### Tuning the pressure of HfC (rock salt) by varying the uniaxial strain along z

Using PBE in the unnamed code, we searched for the uniaxial strain along z at which HfC (rock salt) has a pressure of -4.1 GPa, within 0.4 GPa. Only -3, -2.5, -2, -1.5, -1, -0.5, +0.5, +1, +1.5, +2, +2.5 and +3 % are available as settings for the runs.

We started at -1 %. This gives 2.5 GPa. The current result is too high. Because stretching a crystal lowers the pressure in it, the search moved to -0.5 %, which gave 1.2 GPa. A straight line through the last two runs reaches the target at about +1.54 %. The nearest available setting is +1.5 %, which gives -3.3 GPa. The linear estimate is +1.86 %. The nearest setting we can use is +2 %. It gives -4.3 GPa. The target was -4.1 GPa, and this result is within the tolerance. The search ended after four runs.